### The maximum zone-centre phonon frequency without LO shift of crystals of space group P4/mmm: a search for a target value

Which crystal should we pick? The candidates are 8 crystals of space group P4/mmm. The goal is a maximum zone-centre phonon frequency without LO shift of 667.06 cm⁻¹, within 20.00 cm⁻¹. We compute the maximum zone-centre phonon frequency without LO shift of each candidate separately, with PET-OMat-S in UPET. The mean atomic mass needs no new calculation. Here are the known values for all candidates.

| candidate | mean atomic mass (u) |
|---|---|
| Fe2Ni9Pt | 69.58 |
| Al6CoPtRu4 | 68.35 |
| Hf2NiRu | 129.19 |
| K3TaBi2O9 | 57.35 |
| Ba2MgHgO4 | 70.44 |
| BaHfTi2O6 | 50.75 |
| Ti2TaAlRu4 | 88.49 |
| Ca4Mn2Ga2O11 | 30.82 |

Among crystals of space group P4/mmm, a higher mean atomic mass mostly goes with a lower maximum zone-centre phonon frequency without LO shift. This guides our choice. Our first calculation is for BaHfTi2O6. It gives 819.53 cm⁻¹. Too high, so the next pick has a higher mean atomic mass. That is Al6CoPtRu4, at 68.35 u, and it comes out at 359.65 cm⁻¹. A linear estimate gives a mean atomic mass of about 56.59 u. We choose K3TaBi2O9, whose mean atomic mass of 57.35 u is the closest remaining. The calculation gives 672.13 cm⁻¹. So this is the crystal that matches the target of 667.06 cm⁻¹. The search ends.